At which biaxial strain in the (001) plane does the volume per atom of LiAg3Cl4 (P-43m) reach 25.53 Å³, within 0.02 Å³? Calculations with PBE in VASP 6.6.1 answer this. The available settings are -3, -2, -1 and 0 %, and no other values can be run.

The first run, at 0 %, gives 25.87 Å³. It is known that stretching a crystal usually gives it more volume. Since the value so far is too high, this points the search toward -2 %, and that setting gives 25.66 Å³. From a straight line through the two latest points, the target should be near -3.2 %. At -3 %, the nearest possible setting, we get 25.53 Å³. Since this value lies within the tolerance, no further run is needed.